Our goal is a lattice parameter a of 3.9980 Å for Pt (fcc), within 0.0100 Å, and the setting we can change is the share of Pt replaced by Au. We find it by running r2SCAN calculations in VASP 6.6.1. Before we look for an answer, keep in mind that calculations can only be run at a fixed set of settings, namely 0, 12.5, 50, 75 and 100 %.

To start, we run the calculation at 12.5 %. It gives 3.9640 Å. So far the value is too low. To learn which way to move, we need a second point, and we take it at 75 %. The result is 4.0782 Å. Since the target is between what we found at 12.5 % and at 75 %, we next run at 50 %, which sits between these settings. The result is 4.0309 Å. Between 12.5 % and 50 % there is no further setting to try, and the target of 3.9980 Å falls between their results. Since neither lies within the tolerance, no setting matches. Of the two, 50 % comes closest, giving 4.0309 Å. Joining the two results by a straight line, we would reach the target at about 32 %.